### Finding the share of Sb replaced by Bi at which Mg3Sb2 (P-3m1) reaches a target maximum zone-centre vibration frequency

We want the share of Sb replaced by Bi at which Mg3Sb2 (P-3m1) has a maximum zone-centre vibration frequency of 286.1 cm⁻¹. A tolerance of 1.0 cm⁻¹ is allowed. The runs use PBEsol in VASP 6.6.1. The available settings are 0, 25, 50, 75 and 100 %. No other values can be run.

The search begins at 100 %, where the value is 266.7 cm⁻¹. As the first run was made at an end of the range and fell short, there is just one direction left to explore. Trying 75 % gives 273.3 cm⁻¹. From the last two runs, a linear estimate gives about 27 %. The closest setting we can use is 25 %. This gives 286.5 cm⁻¹. That is close enough to 286.1 cm⁻¹. We stop here.